# Matching a target elastic constant C13 within a set of crystals that contain hafnium

To find a crystal with an elastic constant C13 of 110.29 GPa (tolerance 5.00 GPa) among 11 crystals that contain hafnium, we calculated candidates individually with MACE-MPA-0+D3(BJ) in MACE 0.3.16.

Values of the volume per atom from earlier calculations are available for all candidates and are collected in the table below.

```
candidate    structure  volume per atom (Å³)
BaHfAl2O6       P4/mmm                 10.62
Hf2AlPt2Sb       I-42d                 20.30
Zr2Hf3Se10       P-3m1                 24.15
Hf5SeS9           P3m1                 21.80
HfAl2SnO6       P4/mmm                 10.16
HfCdCl6             R3                 27.00
ZrHf4Se10        P-3m1                 24.03
Zr3Hf4TiS16      P-3m1                 21.52
Zr2HfSnO8          I-4                 11.50
NaLaHf2O6       P4/mmm                 13.63
Sr2HfSnO6         P4/m                 13.56
```

In earlier results for crystals that contain hafnium, those with a larger volume per atom were mostly found to have a lower elastic constant C13, and the candidates were selected accordingly.

For Zr2HfSnO8, the first candidate, the calculated elastic constant C13 is 94.62 GPa. Being too low, the value calls for a smaller volume per atom. For HfAl2SnO6, with 10.16 Å³, the result is 126.26 GPa. Following the linear estimate of about 10.84 Å³ for the volume per atom, the next candidate was BaHfAl2O6 (10.62 Å³), which yields 109.12 GPa. With this result within the tolerance, the crystal meets the target of 110.29 GPa, and no further candidates were examined.